Our target is a change in volume per atom of -0.89 %, within 0.07 %, among 15 arsenic-doped crystals. Candidates are calculated one at a time with optB88-vdW in CP2K.

Earlier calculations give the distance to the site's neighbours for every candidate, as summarised in the following table.

| candidate | crystal structure | defect | mean distance to neighbours (Å) |
|---|---|---|---|
| Hf2TeSe2S | P3m1 | As-doped, cell of 24 atoms | 2.67 |
| HfTaSe4 | P-3m1 | As-doped, cell of 24 atoms | 2.65 |
| WTeS | P-3m1 | As-doped, −2.25% biaxial strain in the (0001) plane, cell of 24 atoms | 2.58 |
| NbMoTeSe3 | P3m1 | As-doped, cell of 24 atoms | 2.58 |
| Sr2Ca2BiSbO | I4mm | As-doped, cell of 35 atoms | 3.30 |
| TaMoS4 | P-6m2 | As-doped, cell of 24 atoms | 2.57 |
| Sn2TeS3 | P3m1 | As-doped, cell of 24 atoms | 2.76 |
| Sb2TeSe2 | R3m | As-doped, cell of 35 atoms | 2.99 |
| Cd2TeSe | P-4m2 | As-doped, −2.4% biaxial strain in the (001) plane, cell of 32 atoms | 2.62 |
| Bi2Te3 | R-3m | As-doped, cell of 35 atoms | 2.88 |
| W2TeSe2S | P3m1 | As-doped, cell of 24 atoms | 2.56 |
| Si5Ge | C2/m | As-doped, cell of 24 atoms | 2.48 |
| Te | P3_221 | As-doped, +1% biaxial strain in the (0001) plane, cell of 27 atoms | 2.82 |
| PbSe | rock salt | As-doped, cell of 32 atoms | 3.05 |
| Pd | fcc | As-doped, cell of 27 atoms | 2.79 |

Among arsenic-doped crystals, a larger distance to the site's neighbours has mostly gone together with a smaller change in volume per atom in earlier results. This trend guides which candidate we try next.

The search starts with As-doped W2TeSe2S, which gives -0.61 %. Being above the target, this calls for a candidate with a larger distance to the site's neighbours. As-doped HfTaSe4, at 2.65 Å, gives -0.87 %. This is close enough to -0.89 % to satisfy the tolerance, and we take this crystal as the result.